### The strain along [001] under uniaxial stress at which BaCaCl2F2 (P4mm) reaches a target uniaxial stress

For BaCaCl2F2 (P4mm), we search for the strain along [001] under uniaxial stress that gives a uniaxial stress of 0.411 GPa within 0.080 GPa. The calculations use LDA in VASP. Calculations are possible at -1.6, -0.8, +0.8 and +1.6 % and at no intermediate or further settings.

The search begins at +1.6 %, where the result is 0.816 GPa. The current result is too high. It is known that more stretching needs more tensile stress. The search accordingly steps to +0.8 %, where the value becomes 0.416 GPa. With this value inside the tolerance, no further run is needed.